At what strain along [001] under uniaxial stress does the volume per atom of NbMo3Se8 (Pmm2) reach 21.163 Å³, within 0.040 Å³? Calculations with r2SCAN+D3(BJ) in VASP 6.6.1 answer this. The available settings are -3, -1.5, 0, +1.5 and +3 %. No others can be computed.

We start at 0 % and get 20.768 Å³. The value so far is too low. Since stretching a crystal usually gives it more volume, the next setting is +1.5 %. It gives 20.946 Å³.

By a linear estimate, the target lies at about +3.3 %. The closest available setting is +3 %, and it gives 21.135 Å³. Close enough to the target of 21.163 Å³. The search ends after three runs.